This section shows how to search a set of 10 crystals that contain silicon for a longitudinal speed of sound of 7.49 km/s, within 0.10 km/s. The longitudinal speed of sound of each candidate is calculated in turn with PET-OMat-S in UPET. For every candidate the mean atomic mass is already known, as listed in the following table.

\begin{tabular}{lrr}
\hline
candidate & structure & mean atomic mass (u) \\
\hline
SiSnC2 & I-42d & 42.7 \\
SiGeSn2S8 & C2 & 49.6 \\
Pt3Si2 & Cmcm & 128.3 \\
WMoSi4 & P2\_1/m & 65.4 \\
Co2Ni2SiGe & P-6m2 & 56.0 \\
Mg6SiGe2 & Immm & 35.5 \\
NiPt3Si4 & Cm & 94.5 \\
Si3P4 & P-43m & 29.7 \\
IrMoSi & half-Heusler & 105.4 \\
NiRu3Si8 & R-3m & 48.9 \\
\hline
\end{tabular}

Within crystals that contain silicon, earlier results show that the longitudinal speed of sound is mostly lower when the mean atomic mass is higher. This observation guides the choice that follows. Our starting candidate is Pt3Si2, whose longitudinal speed of sound is found to be 4.61 km/s. We are below the target, so we look for a lower mean atomic mass. The choice falls on WMoSi4, with 65.4 u, which gives 7.28 km/s. Assuming a straight line through the two most recent points, the target should correspond to a mean atomic mass of about 60.5 u. We therefore calculate Co2Ni2SiGe, whose mean atomic mass of 56.0 u is closest, and obtain 5.55 km/s. The result for Co2Ni2SiGe has moved away from the target, contrary to the rule of thumb. This shows that the mean atomic mass is not the only factor that matters. Since the value is too low, the next candidate should have a lower mean atomic mass. We take Si3P4 (29.7 u) and find 7.48 km/s. This crystal therefore meets the target of 7.49 km/s, and the search is complete. It took four runs.